The task is to find the biaxial strain in its plane that brings the maximum zone-centre phonon frequency without LO shift of MoS2 (single layer) to 466.7 cm⁻¹, within 0.9 cm⁻¹, with LDA calculations in CP2K. No settings other than -1.2, 0, +1.2 and +2.4 % were accessible to the calculations.

At 0 %, the first run yields 478.4 cm⁻¹. The value is too high, but one run cannot show the direction. A second run at +2.4 % gives 466.5 cm⁻¹. The result meets the target of 466.7 cm⁻¹ within the tolerance, so the search stops here.